Matching a set density within a group of crystals of space group P4/mmm

Which of 17 crystals of space group P4/mmm has a density of 7.4 g/cm³, within 0.1 g/cm³? The density is calculated for one candidate at a time, with PBE in CP2K. For all candidates, the mean atomic mass is known in advance. The values are as follows.

| candidate | mean atomic mass (u) |
|---|---|
| TaCo6Mo | 78.8 |
| Re2WO9 | 58.4 |
| HfTeH2 | 77.0 |
| InAlN2 | 42.5 |
| Ca2ZrSnO6 | 38.6 |
| Cs2TaNbO6 | 63.6 |
| LaSc2S4I | 60.5 |
| TiNbAl6 | 37.8 |
| Ba2TaSbO6 | 67.3 |
| SnPb3Te4 | 156.3 |
| Ti2SnPbSe6 | 89.5 |
| NbSn2BiO6 | 63.5 |
| TiB | 29.3 |
| LiAgSe | 64.6 |
| CrRe2O9 | 47.4 |
| YScN2 | 40.5 |
| Al3Ag | 47.2 |

For crystals of space group P4/mmm, earlier results link a higher mean atomic mass with a higher density in most cases. The choice of the next candidate followed this rule. The first calculation, for CrRe2O9, gives 6.1 g/cm³. The result is too low. The next crystal, Ba2TaSbO6, has a higher mean atomic mass of 67.3 u. It yields 7.1 g/cm³. The last two results define a straight line. It reaches the target near a mean atomic mass of 73.3 u. HfTeH2, with 77.0 u, is closest. It yields 6.1 g/cm³. The result for HfTeH2 goes against the rule of thumb. It lies further from the target. Factors other than the mean atomic mass matter as well. The search goes on. Since the result was too low, the next candidate needed a higher mean atomic mass. I chose Ti2SnPbSe6, with 89.5 u, and got 5.9 g/cm³. Contrary to the rule of thumb, Ti2SnPbSe6 gives a result further from the target. The mean atomic mass does not account for everything. The search continues. We are below the target, so we look for a higher mean atomic mass. The choice falls on SnPb3Te4, with 156.3 u, which gives 7.4 g/cm³. This crystal is therefore the one sought.